We look for a crystal among 14 crystals of space group P4/mmm with an elastic constant C44 of 55.58 GPa. A result within 2.00 GPa counts. Each candidate is calculated on its own with EAM in LAMMPS. The table below lists the volume per atom of each candidate. These values come from earlier calculations.

| candidate | volume per atom (Å³) |
|---|---|
| Fe4Co5Ni | 11.321 |
| NiAg2Au4Pt | 16.079 |
| Fe2NiPt | 11.747 |
| CoNi2Pd | 12.117 |
| Cu5Ag | 13.032 |
| Ta2Al5Cu | 16.092 |
| Fe2Co5Ni | 11.215 |
| CoNi3 | 11.102 |
| Ti4NiCu5 | 14.130 |
| Ta3W | 17.345 |
| NiCu2Ag | 13.327 |
| MgZr2Ti | 21.149 |
| Ni2PdPt | 12.798 |
| FeCoPd2 | 13.260 |

The choice was guided by earlier results for crystals of space group P4/mmm. In that group, those with a larger volume per atom mostly have a lower elastic constant C44.

We start with CoNi3. The result is 98.85 GPa. The value is too high, so the next crystal needs a larger volume per atom. We try NiAg2Au4Pt (16.079 Å³) and get 51.58 GPa. This is too low. So we pick a crystal with a smaller volume per atom: NiCu2Ag, with 13.327 Å³. It gives 47.19 GPa. The result for NiCu2Ag moved away from the target. This goes against the rule of thumb. So volume per atom is not all that counts. We continue the search. Since the result is too low, we look for a smaller volume per atom. CoNi2Pd has 12.117 Å³. Its result is 83.62 GPa. A linear estimate from the last two results gives a volume per atom of about 13.048 Å³. Cu5Ag is the closest of the remaining candidates, with 13.032 Å³. It gives 56.02 GPa. This is within the tolerance. So this crystal is the one, found after five runs.